### Finding the strain along [001] under uniaxial stress at which FeSe2 (Pnnm) reaches a target band gap

We look for the strain along [001] under uniaxial stress that brings the band gap of FeSe2 (Pnnm) to 0.98 eV (tolerance 0.02 eV), using GLLB-SC in GPAW 26.7.0. The crystal structures come from an earlier relaxation with PBEsol. Runs are possible only at -2, -1, 0, +1 and +2 %.

A run at 0 % opens the search with 0.89 eV.

The result falls short of the target. With one run the direction is unknown, so the next run uses +1 %, which gives 0.98 eV. The result is close enough to the target of 0.98 eV. The search stops here.